Finding the pressure that gives a target lattice parameter a for GaAs (wurtzite)

The aim is the pressure at which GaAs (wurtzite) has a lattice parameter a of 4.0261 Å (tolerance 0.0020 Å). Runs were done with PBE in GPAW 26.7.0. Only 0, 0.5, 1 and 2 GPa can be run, and nothing in between.

First run, at 0 GPa: 4.0663 Å. Current result: too high. Pressure usually shortens the lattice parameters, so the correction points one way, and 1 GPa is the next run. It gives 4.0452 Å.

The last two runs, joined by a straight line, reach the target at roughly 1.91 GPa. At 2 GPa, the nearest possible setting, the result is 4.0255 Å. That is within the tolerance of the target, so the search stops here after three runs.